At which pressure does the isotopically pure lattice thermal conductivity at 300 K of NaLi2Sb (Heusler) reach 7.68 W/(m K), within 0.30 W/(m K)? Calculations with PBEsol in VASP answer this. The possible settings are 0, 2.5, 5 and 7.5 GPa. Values between them were not calculated.

A first calculation at 0 GPa yields 3.68 W/(m K). A result that is too low at an extreme setting leaves settings on one side only. The search therefore continued with 2.5 GPa. This run gave 5.59 W/(m K). By a linear estimate, the target lies at about 5.2 GPa. The run is made at 5 GPa, the nearest possible setting. It yields 7.52 W/(m K). This is within the tolerance, and the search ended.